**Crystals that contain lead and their elastic constants C11: finding a match**

The question is which of 15 crystals that contain lead has an elastic constant C11 of 73.4 GPa, within 9.0 GPa. We calculate the elastic constant C11 with MACE-MPA-0 in MACE 0.3.16, one candidate at a time. From earlier calculations, we already know the formation energy of each candidate:

```
candidate   structure  formation energy (eV/atom)
SnPbCl4          R-3m                       −1.19
SiSn2Pb           R3m                        0.21
Si4Ge5Pb          R3m                        0.11
Sr2TiPbO6       Fm-3m                       −2.52
Ba2TiPbO6        P4mm                       −2.53
BaPbSO6         F-43m                       −1.25
CuPbS2         P4/mmm                       −0.05
CuPbO2         P4/mmm                       −0.86
BaNb2PbO6      P4/mmm                       −2.50
CoPb2TeSe2       P3m1                       −0.25
ZnPb3Te4         R-3m                       −0.35
Ba3Ta2PbO9      P-3m1                       −2.85
Mn6GePbC2      P4/mmm                       −0.04
HfSi3PbO9       P-6c2                       −2.92
GePb4            R-3m                        0.29
```

So for crystals that contain lead, the earlier results suggest a rule: when the formation energy is higher, the elastic constant C11 is mostly lower. We use that to pick candidates. For the first run we take HfSi3PbO9 and get 156.1 GPa. Too high. We go to a higher formation energy and take BaPbSO6, whose formation energy is −1.25 eV/atom. That gives 80.0 GPa. That meets the target of 73.4 GPa within the tolerance, so this crystal is the answer. The search took two runs.